Search among crystals that contain aluminium for a crystal with a given transverse speed of sound

Which of 12 crystals that contain aluminium has a transverse speed of sound of 5.49 km/s, within 0.10 km/s? I calculate the transverse speed of sound candidate by candidate with SevenNet-l3i5+D3(BJ) in SevenNet 0.13.0. The table lists the known mean atomic mass of each candidate.

```
candidate	mean atomic mass (u)
ScAl2InO6 (R3)	30.97
LaLuAl2O6 (P4/mmm)	46.38
AlInO3 (Cm)	37.96
Al5GaN6 (P31m)	24.06
AlGa4As4P (Cm)	63.65
RbHf2AlO6 (P4/mmm)	56.54
Zn2AlAgS4 (I-42m)	49.23
AlInPO5 (P1)	31.60
AlIn2Sb3 (P3m1)	103.65
ScAl2GaO6 (P-3m1)	26.46
AlIn3Sb2P2 (R3m)	84.61
ScTaNbAlO8 (Cm)	39.48
```

Earlier results for crystals that contain aluminium show that those with a higher mean atomic mass mostly have a lower transverse speed of sound. I use this to guide the choice of the next candidate.

My first calculation is for LaLuAl2O6. It gives 3.94 km/s. The last value is too low. I continue with Al5GaN6, whose mean atomic mass of 24.06 u is lower, and get 5.45 km/s. The result is close enough to 5.49 km/s, so this crystal is my answer.